My target is a mean nearest-neighbour distance of 2.9526 Å for ScGeSbTe4 (R3m), with a tolerance of 0.0020 Å. I vary the biaxial strain in the (0001) plane and calculate each setting with rVV10 in the unnamed plane-wave code. Runs are possible only at -2, -1, 0, +1 and +2 %, so the answer has to come from these settings.

At +2 % I get 2.9638 Å. The value so far was too high. Since stretching a crystal usually moves its atoms apart, I moved to 0 %, on the side this points to, and obtained 2.9434 Å.

Drawing a straight line through the last two results, I estimate the target at roughly +0.9 %. I ran the closest available setting, +1 %, and got 2.9535 Å. Since this is within the tolerance, no further runs were needed.